The band gap of crystals that contain hafnium: a targeted search

Which of 11 crystals that contain hafnium has a band gap of 4.5 eV, within 0.2 eV? The candidates are calculated one by one with revPBE in SIESTA. The mean nearest-neighbour distance of each candidate is known from earlier calculations and is listed below.

<table>
<tr><th>candidate</th><th>structure</th><th>mean nearest-neighbour distance (Å)</th></tr>
<tr><td>HfSiGe</td><td>F222</td><td>2.7049</td></tr>
<tr><td>HfGeO4</td><td>Cmmm</td><td>1.9863</td></tr>
<tr><td>Hf2N</td><td>rutile</td><td>2.2453</td></tr>
<tr><td>Hf2SiPbO8</td><td>I-4m2</td><td>1.9165</td></tr>
<tr><td>ZrHf3O8</td><td>I-42m</td><td>2.0789</td></tr>
<tr><td>Hf3TiO8</td><td>I-42m</td><td>1.9929</td></tr>
<tr><td>HfNbN2</td><td>P-6m2</td><td>2.2471</td></tr>
<tr><td>HfGeO4</td><td>P6_3mc</td><td>1.8023</td></tr>
<tr><td>Zr2HfN4</td><td>Imma</td><td>2.1440</td></tr>
<tr><td>HfSnPb2O6</td><td>Fm-3m</td><td>2.2589</td></tr>
<tr><td>HfAl2Co3</td><td>P6/mmm</td><td>2.4724</td></tr>
</table>

Among crystals that contain hafnium, a larger mean nearest-neighbour distance has mostly gone with a smaller band gap in earlier results, and the search makes use of this. The search begins with HfGeO4 (Cmmm), which gives 1.2 eV. This is too low, so a crystal with a smaller mean nearest-neighbour distance is taken next: HfGeO4 (P6_3mc), whose mean nearest-neighbour distance is 1.8023 Å. It gives 4.6 eV. Having reached the target after two runs, the search ends with this crystal.